# Screening crystals that contain silicon by elastic constant C11

Among 13 crystals that contain silicon, which one reaches an elastic constant C11 of 635 GPa, within 10 GPa? Calculations with PBE in VASP 6.6.1 go through them one at a time. From previous calculations, the volume per atom of every candidate is known. The table lists them.

| candidate | volume per atom (Å³) |
|---|---|
| ZrSiC2 (P3m1) | 13.445 |
| Co3IrSi4 (R3) | 11.633 |
| YNbSi2O8 (I-4m2) | 11.313 |
| GaMoSi (P3_212) | 14.529 |
| SiSn (zinc blende) | 28.108 |
| TaNiSi (half-Heusler) | 15.173 |
| SiC3 (P-4m2) | 8.076 |
| VSi2 (P6_222) | 12.770 |
| SiSn3O8 (R-3) | 10.440 |
| SiS2 (I-42d) | 23.119 |
| Zn4SiSnO8 (F-43m) | 11.100 |
| Si5Sn (P31m) | 22.632 |
| Si3Ge (P3m1) | 21.129 |

For crystals that contain silicon, earlier data suggest the volume per atom and the elastic constant C11 mostly move in opposite directions: a larger volume per atom usually means a lower elastic constant C11. This steers the search.

The first candidate is TaNiSi, with an elastic constant C11 of 276 GPa. The result is below the target. Moving to a smaller volume per atom, we try SiC3 (8.076 Å³), which gives 630 GPa. This crystal meets the target, so the search is done.